### A target band gap among crystals of space group P-3m1 that contain oxygen

Which crystal, of 13 crystals of space group P-3m1 that contain oxygen, reaches a band gap of 1.887 eV, within 0.200 eV? Candidates are calculated singly with TPSS in VASP. All geometries come from an earlier relaxation with PBEsol. The mean atomic mass of each candidate is already known:

| candidate | mean atomic mass (u) |
|---|---|
| Mg2ZnO3 | 27.00 |
| K2BaMgP2O8 | 30.70 |
| BaLi2MgP2O8 | 26.10 |
| Ti4Al2CO | 34.18 |
| LaAl2BiO6 | 49.78 |
| Mg2SiO4 | 20.10 |
| La2SeO2 | 77.76 |
| W2MoO9 | 50.64 |
| Ce2TiO6 | 47.12 |
| LaYAl2O6 | 37.78 |
| Ce2HfO6 | 61.64 |
| BaNa2MgP2O8 | 28.40 |
| ScAl2InO6 | 30.97 |

For crystals of space group P-3m1 that contain oxygen, earlier results link a higher mean atomic mass to a smaller band gap in most cases, which helps pick the next candidate.

First: K2BaMgP2O8. Result: 5.753 eV. That is too high, so the next candidate has a higher mean atomic mass: Ce2HfO6, at 61.64 u. It gives 1.807 eV. A match. Search finished after two runs.